Aim: among 9 crystals of four elements, find one with an effective hole mass of 1.21 mₑ (tolerance 0.04 mₑ). Each candidate is calculated in turn with WC, using SIESTA 5.4.2. These calculations use geometries relaxed earlier with PBE.

Previously calculated minimum direct gap per candidate:

```
candidate	minimum direct gap (eV)
Al2In3As2P3 (R3m)	0.5
Ba2SrZr3O9 (P-3m1)	3.3
Cd2SiSnN4 (Pc)	0.6
HfTiPb2O6 (Fm-3m)	2.5
HfTiNi2Sn2 (Pmn2_1)	0.4
LaScAl2O6 (R32)	3.8
MgCd2Te2Se (P3m1)	0.8
Ba3SrNb2O9 (P6_3/mmc)	3.3
MgZnCd2Se4 (I-4)	1.1
```

Guide for the search: among crystals of four elements, the minimum direct gap and the effective hole mass have mostly risen together in earlier results, a larger minimum direct gap going with a larger effective hole mass. Began with MgZnCd2Se4 and got 0.26 mₑ. Since the last result is too low, tried Ba2SrZr3O9 (a larger minimum direct gap, 3.3 eV) and got 1.22 mₑ. This is the crystal sought (target 1.21 mₑ). Search stopped after two runs.